Using Quantum ESPRESSO 7.5 at the PBE level, we search for the pressure at which the density of AlNi (CsCl type) equals 6.012 g/cm³ within 0.010 g/cm³. In the present work, only the settings 0, 2, 4 and 8 GPa were accessible to calculation.

A first calculation is made at 8 GPa, giving 6.140 g/cm³.
The current value is too high. As pressure raises the density, the appropriate next setting is 4 GPa, for which the calculation returned 6.014 g/cm³.
This value lies within the tolerance, and the search therefore ends after two runs.